For PbTe (rock salt), the biaxial strain in the (001) plane giving an in-plane stress of −2.4 GPa within 0.2 GPa is sought through SevenNet-0 calculations in SevenNet 0.13.0. We considered exclusively the values -2, -1, +1 and +2 %.

The first run, at +2 %, gives 1.9 GPa. Physical reasoning sets the next step: more stretching needs more tensile stress. As the value is too high, the search continues at +1 % and obtains 1.0 GPa. Following a straight line through the latest pair of runs points to roughly −2.8 %. The calculation at −2 % returns −2.3 GPa. Agreement with the target of −2.4 GPa is within the tolerance, which concludes the search after three runs.